Goal: find which of 9 crystals of space group F-43m that contain oxygen comes to an effective electron mass of 0.277 mₑ, within 0.010 mₑ. I ran PBE+U in VASP, one candidate after another. I collected the band gap of the candidates from earlier calculations in this table:

```
candidate,band gap (eV)
GeSnO4,1.7
SiGeO4,3.8
BaCaZrTiO6,2.6
TiGeO4,4.0
BaZrTiSnO6,2.5
BaTiSnPbO6,2.7
GeCO4,2.8
BaSrTiSnO6,2.7
BaMgZrTiO6,1.3
```

Among crystals of space group F-43m that contain oxygen, a larger band gap has mostly gone with a larger effective electron mass in earlier results, so I let that guide which candidate to try. The search starts at BaTiSnPbO6, whose effective electron mass is 0.438 mₑ. That is too high, so next is a crystal with a smaller band gap: BaZrTiSnO6, with 2.5 eV. It gives 0.684 mₑ. BaZrTiSnO6 broke the rule of thumb, moving away from the target, so band gap is only a rough guide. The search continued. Since the result is above the target, I picked GeSnO4, with a smaller band gap of 1.7 eV. Its result is 0.271 mₑ. This crystal is the match, and the search is finished after three runs.